## Which of the films that contain selenium has the electron affinity we want?

There are 12 films that contain selenium to choose from, and the target is an electron affinity of 4.009 eV, within 0.050 eV. Each candidate gets its own PBEsol calculation in SIESTA 5.4.2. The structures themselves come from an earlier relaxation with PBE.

Earlier calculations already give the band gap of each candidate, as the table shows.

```
candidate          crystal structure    film  band gap (eV)
Ge4Se5S3(100)                     C2   5.1 Å            1.2
La4Se3N2(100)                   Pnnm  10.8 Å            0.8
Zn2Cd3Se3S2(010)                  Cm   4.2 Å            2.4
MgZn4Te4Se(100)                 Imm2   4.4 Å            2.2
Mg2SeS(11-20)                   P3m1   8.3 Å            3.0
Zn4CdSeS4(11-20)                 R3m   3.9 Å            2.9
Ag2Se(001)                P2_12_12_1   3.8 Å            0.7
Zn4CdSe5(100)                  I-4m2   8.2 Å            1.8
Pb3Se2S(11-20)                 P-3m1   4.3 Å            1.6
Ge2SnTe2Se(11-20)               P3m1   4.2 Å            0.9
PbSeO3(001)                   P2_1/m   6.4 Å            3.7
CoSe2(001)                      Pa-3   5.8 Å            0.2
```

A useful pattern holds for films that contain selenium in earlier results: a larger band gap mostly comes with a smaller electron affinity.

Starting with Pb3Se2S(11-20), the calculation gives 3.106 eV. To bring the value up, a crystal with a smaller band gap is chosen: CoSe2(001), at 0.2 eV. It gives 4.701 eV. By a linear estimate from the last two results, the target lies near a band gap of 0.8 eV. The closest remaining candidate is La4Se3N2(100), at 0.8 eV, which yields 3.466 eV. Joining the last two results with a straight line points to a band gap of roughly 0.5 eV. That makes Ag2Se(001), with 0.7 eV, the next choice. It returns 3.970 eV. That matches the target of 4.009 eV, so this crystal is the one sought.